The question is which of 12 films that contain sodium has an electron affinity of 1.556 eV, within 0.070 eV. The electron affinity is calculated for one candidate at a time with HSE06@PBE in GPAW. These calculations start from structures relaxed with r2SCAN.

Earlier calculations give the band gap of each candidate. The table lists these values.

| candidate | crystal structure | film | band gap (eV) |
|---|---|---|---|
| NaLaO2(11-20) | R-3m | 7.2 Å | 3.8 |
| NaNO2(010) | Imm2 | 13.5 Å | 3.8 |
| NaBiS2(11-20) | R-3m | 12.2 Å | 2.4 |
| NaCl(001) | rock salt | 11.2 Å | 6.4 |
| NaTaN2(11-20) | R-3m | 7.8 Å | 2.1 |
| NaLuSeS(100) | I4_1md | 11.2 Å | 3.3 |
| NaS(11-20) | P6_3/mmc | 11.2 Å | 2.3 |
| Na3PN2O6(010) | Imm2 | 10.5 Å | 4.2 |
| Na2TeO3(100) | Pma2 | 21.2 Å | 3.7 |
| Na3Sb(110) | Fm-3m | 10.7 Å | 0.8 |
| NaCNO(11-20) | R3m | 5.2 Å | 5.7 |
| NaBF4(001) | Cmcm | 3.4 Å | 9.6 |

This search draws on earlier results for films that contain sodium. In those, the electron affinity was mostly smaller when the band gap was larger. The next candidate is chosen accordingly.

For NaLaO2(11-20), the first candidate, the electron affinity is 1.087 eV. This is below the target. The next candidate should have a smaller band gap. The choice is NaBiS2(11-20) (2.4 eV), which gives 2.899 eV. If the last two results are joined by a straight line, the target corresponds to a band gap of roughly 3.4 eV. Among those not yet calculated, NaLuSeS(100) (3.3 eV) is nearest, and the result is 2.463 eV. This is above the target. The next candidate should have a larger band gap. The choice is Na2TeO3(100) (3.7 eV), which gives 1.196 eV. The search ends without a match. The results so far and the rule that guided the search place the wanted band gap between 3.3 eV and 3.7 eV. No untried candidate has a band gap in that range. The closest result was that of Na2TeO3(100), at 1.196 eV.